To find out which biaxial strain in the (0001) plane brought the band gap of Ga7InSe8 (P3m1) to 1.69 eV (within 0.03 eV), I did a series of calculations in GPAW with HSE06@PBE. The crystal structures had been relaxed with PBE+D3(BJ) before these calculations. I was limited to runs at -4.5, -3, -1.5 and 0 %, so no intermediate settings were tried.

The starting point was -4.5 %, and the run there gave 1.90 eV. The result from the first run, made at an end setting, was too high. Because no setting existed past that end, the search could only continue in one direction, and -3 % gave 1.83 eV.

A linear estimate from the previous two points gave about 0.0 %. I ran the nearest available setting, 0 %, which gave 1.31 eV. A straight line through the last two runs reached the target at about -2.2 %. The nearest available setting was -1.5 %, which gave 1.68 eV. Since that was close enough to 1.69 eV, no further runs were needed.